PBE+D3 calculations in SIESTA, done one candidate at a time, are used to find which of 12 crystals of space group Pm has a density within 0.09 g/cm³ of 5.09 g/cm³.

The following table lists the candidates together with their known mean atomic mass.

| candidate | mean atomic mass (u) |
|---|---|
| Mg8TeSeS6 | 37 |
| Cd3HgSeS3 | 89 |
| Zn3HgS4 | 66 |
| MgZnO2 | 30 |
| Ga4Sb2AsP | 79 |
| Ga8Te3Se3S2 | 78 |
| Sb4SeS3I4 | 97 |
| InBi2SbTe6 | 142 |
| AlGa3SbAs2P | 67 |
| Ga3AlN4 | 37 |
| Sb4Se3SI4 | 105 |
| Al8Te3Se3S2 | 56 |

Among crystals of space group Pm, a higher mean atomic mass has mostly gone with a higher density in earlier results. This guides which candidate to try next.

The search begins with Sb4Se3SI4, for which the density is 5.45 g/cm³. Since the result is above the target, the next candidate should have a lower mean atomic mass. We choose Sb4SeS3I4 (97 u), which gives 5.21 g/cm³. We next take Cd3HgSeS3, whose mean atomic mass of 89 u is closest to the linear estimate of 93 u from the last two results. It gives 5.63 g/cm³. With Cd3HgSeS3, the result moved the wrong way. The rule of thumb is only a rough guide, and the mean atomic mass is not all that matters. We carry on. Because the last result is too high, the next choice is Ga8Te3Se3S2, a crystal with a lower mean atomic mass (78 u). It gives 4.75 g/cm³. A linear estimate from the last two results places the target near a mean atomic mass of 82 u. The nearest remaining candidate is Ga4Sb2AsP (79 u), which yields 5.04 g/cm³. This matches the target of 5.09 g/cm³ within the tolerance, so this crystal is the one we were looking for, found after five runs.